The search covers 12 crystals that contain zinc, with the aim of finding a refractive index at 589 nm with excitons of 2.719 (tolerance 0.050). Candidates were calculated one after another with HSE06+BSE in VASP 6.6.1. Structural relaxation was carried out beforehand with r2SCAN.

Each candidate is listed below with its mean atomic mass, which was available before the search.

```
candidate,structure,mean atomic mass (u)
Mg3ZnSn2O8,R-3m,36.0
ZnAlNO,Pmc2_1,30.6
Zn3BeSe4,P-43m,65.1
SrZnO2,Cmcm,46.2
ZrZnN2,P3m1,46.2
Zn4SeS3,P-43m,54.6
ZnBeSe2,P-4m2,58.1
TiZnF6,R-3,28.4
Mg3ZnO4,P-43m,25.3
La2ZnSiO6,R-3,46.7
Zr2TiZn3N6,P31m,42.5
ScZnGaO4,R3m,34.9
```

For crystals that contain zinc, earlier results indicate that the refractive index at 589 nm with excitons tends to be higher when the mean atomic mass is higher. This was used to select the next candidate.

1. Starting with ScZnGaO4, the refractive index at 589 nm with excitons comes out as 2.014.
2. To raise the result, a candidate with a higher mean atomic mass was selected: Zn4SeS3, with 54.6 u. It gives 2.627.
3. Connecting the last two results by a straight line gives a mean atomic mass of about 57.6 u for the target. The next candidate, ZnBeSe2 (58.1 u), gives 2.696.

With this result within the tolerance, the search is complete. It required three runs.